## A target bulk modulus among crystals that contain zirconium

This brief searches 14 crystals that contain zirconium for a bulk modulus of 129.0 GPa within 6.0 GPa. Candidates are calculated one by one with PET-OMAD-S in UPET. Below is the mean nearest-neighbour distance of each candidate, taken from earlier calculations.

| candidate | mean nearest-neighbour distance (Å) |
|---|---|
| ZrHf3As3C (Amm2) | 2.469 |
| ZrPt (Cmcm) | 2.750 |
| Zr2HfTi3N6 (C2/m) | 2.183 |
| ZrHf4C5 (R-3m) | 2.307 |
| Zr2HfN3 (P-6m2) | 2.257 |
| ZrTa2Nb2N5 (I4/mmm) | 2.181 |
| ZrHfNi2Sn2 (P-4m2) | 2.620 |
| ZrHf4C5 (C2/m) | 2.303 |
| ZrHf2Ta3N6 (P-62m) | 2.200 |
| ZrCu2WO6 (R-3) | 1.959 |
| Zr3Hf3RuN7 (I4mm) | 2.189 |
| ZrAl2Ru (F-43m) | 2.739 |
| Zr2Hf5C7 (I4/mmm) | 2.305 |
| Zr4Si3Ge (P2/m) | 2.729 |

The choice is guided by earlier results for crystals that contain zirconium: where the mean nearest-neighbour distance is larger, the bulk modulus is mostly lower.

Candidate one is Zr2HfN3: 232.0 GPa. Too high, so the search moves to a larger mean nearest-neighbour distance and takes Zr4Si3Ge, with 2.729 Å. The result is 117.9 GPa. Too low, so the search moves to a smaller mean nearest-neighbour distance and takes ZrHfNi2Sn2, with 2.620 Å. The result is 125.8 GPa. Close enough to 129.0 GPa, so this crystal is the one looked for.